This section searches for the biaxial strain in the (001) plane that brings the strain normal to the plane of Fe2Co2NiPt (P4mm) to -1.552 %, within 0.400 %. All runs use EAM in LAMMPS. Our runs are limited to the settings -2.4, -1.2, +1.2 and +2.4 %.

The first run, at -2.4 %, gives 3.804 %. So far the result is too high. We know that a crystal that is stretched in a plane usually gets thinner across it. This points to -1.2 %, which yields 1.825 %. The last two runs suggest, by a straight line, that the target lies at about +0.8 %. We therefore run at +1.2 %, the closest available choice, and get -1.730 %. With -1.730 % at +1.2 %, the search reaches its target. It needs three runs.

To keep track of the steps, the table below sets out every run in the order in which it happens.

| strain (%) | normal strain (%) |
|---|---|
| -2.4 | 3.804 |
| -1.2 | 1.825 |
| 1.2 | -1.730 |